# Finding a target formation energy among crystals that contain iridium

Here we have 11 crystals that contain iridium. We want one whose formation energy is -0.36 eV/atom, give or take 0.03 eV/atom. The runs use LDA in VASP 6.6.1, one candidate at a time. For each candidate we already know the mean atomic mass:

| candidate | mean atomic mass (u) |
|---|---|
| Mn4CoIr3Si4 (Pm) | 80.64 |
| Pt2RhIr (P3m1) | 171.32 |
| Co2PtIr2Ru (Pm) | 133.08 |
| AlIrWMo (Pmmm) | 124.75 |
| MgZrAlIr (F-43m) | 83.68 |
| MnIrSi (Pnma) | 91.75 |
| VIrRu2O8 (Cmm2) | 47.77 |
| TiCo2Ir (P4/mmm) | 89.49 |
| Al3NiIrRu (P4mm) | 72.15 |
| PdIrRu2Si2 (P-6m2) | 92.83 |
| NiIrGe2 (Pmc2_1) | 99.04 |

The mean atomic mass helps us here. In earlier results for crystals that contain iridium, crystals with a higher mean atomic mass mostly also had a higher formation energy.

The first candidate is Mn4CoIr3Si4. Its formation energy comes out as -0.40 eV/atom. The value is below the target. Next comes MgZrAlIr, whose mean atomic mass is higher at 83.68 u. The result is -0.68 eV/atom. The rule of thumb did not work for MgZrAlIr. Its result lies further from the target. The mean atomic mass is only part of the story. We go on. A higher mean atomic mass should raise the result, so we calculate NiIrGe2, with 99.04 u, and find -0.38 eV/atom. That is close enough. NiIrGe2 gives -0.38 eV/atom, which matches the target of -0.36 eV/atom.